### Finding the biaxial strain in the (001) plane that gives Ti2O3 (Pnma) a chosen volume per atom

To find the biaxial strain in the (001) plane for which the volume per atom of Ti2O3 (Pnma) is 9.335 Å³ (within 0.010 Å³), I ran a series of SevenNet-0 calculations in SevenNet. Only 0, +1, +2 and +3 % can be used as settings.

The first run, at 0 %, gives 9.193 Å³. The value so far is too low. Since stretching a crystal usually gives it more volume, I moved to +2 %, which gave 9.335 Å³. The value is within the tolerance, so the search was complete after two runs.